For ZrSnPb2O6 (Pmm2), the question was which biaxial strain in the (001) plane would bring the density to 8.579 g/cm³, within 0.010 g/cm³. Runs with PBEsol in the unnamed code were made to settle it. Only -1, 0, +1 and +2 % were open to calculation, so the answer had to be chosen from among these values.

Starting at 0 %, we found 8.485 g/cm³. Given a value that was too low, and given that stretching a crystal usually lowers its density, the search moved to −1 %. The calculation returned 8.582 g/cm³. This was within the tolerance of the target, and the search ended after two runs. An interpolation between the runs placed the exact value of 8.579 g/cm³ at about −0.97 %.